The aim was to find the biaxial strain in the (0001) plane that brings the strain normal to the plane of WMoTe4 (P-3m1) to 0.4 %, within a tolerance of 0.1 %, on the basis of rev-vdW-DF2 calculations carried out in VASP 6.6.1. Runs can be carried out only at -1.5, -0.75, +0.75 and +1.5 %, with no intermediate settings.

Starting at -1.5 %, we obtain 0.8 %. With the current value too high, the choice of the next setting follows from the fact that a crystal that is stretched in a plane usually gets thinner across it. Accordingly, -0.75 % is calculated next and yields 0.4 %. The value is within the tolerance, which ends the search.